Our question concerns VAlO3 (R-3): what biaxial strain in the (0001) plane brings its density to 4.70 g/cm³, give or take 0.01 g/cm³? To find out, we run PBEsol calculations in VASP 6.6.1. Only -4.5, -3, -1.5 and 0 % are available as settings for the runs, and any answer must be chosen from among them.

At -1.5 %, where we start, the calculation gives 4.62 g/cm³. Our current result is too low, and we know that stretching a crystal usually lowers its density. This tells us which side of the range to search, and the next run, with -4.5 %, gives 4.80 g/cm³. If we draw a straight line through the two most recent results, it meets the target near -2.8 %. We therefore run at -3 %, the closest setting we can use, and get 4.70 g/cm³. That is close enough to the target of 4.70 g/cm³, and the search stops after three runs.